The question is which of 10 crystals that contain magnesium has an effective electron mass of 0.45 mₑ, within 0.02 mₑ. We calculate the effective electron mass one candidate at a time, with LDA in GPAW 26.7.0. Before choosing, we list the band gap of each candidate, which earlier calculations have already provided.

```
candidate   structure  band gap (eV)
Mg3BN3         P4/mmm          0.283
CaMg2C3N6        C2/m          3.629
CaMg2Bi2        P-3m1          0.609
MgHgS2           P3m1          0.764
MgSn2Br6        P-31m          1.498
Cs2MgAsI         Ima2          1.028
BaMg2BiAs        C2/m          0.603
Mg6Te3SeS2         Cm          1.989
MgZnSn2O6          R3          2.184
CaMgO2           R-3m          4.288
```

In earlier results for crystals that contain magnesium, the band gap and the effective electron mass mostly rise together: a larger band gap tends to come with a larger effective electron mass. This informs which candidate we take.

The first candidate is Mg6Te3SeS2, and its effective electron mass comes out as 0.20 mₑ. The value falls short, so we go to CaMg2C3N6, whose band gap of 3.629 eV is larger. We obtain 0.85 mₑ. A straight line through the last two results puts the target at a band gap of about 2.620 eV. Of the remaining candidates, MgZnSn2O6 comes nearest (2.184 eV), and it gives 0.26 mₑ. After three runs, the search ends without a match. Going by the results so far and the rule we used to guide the search, the crystal we want should have a band gap between 2.184 eV and 3.629 eV. None of the untried candidates lies in that interval. The closest result was that of MgZnSn2O6, at 0.26 mₑ.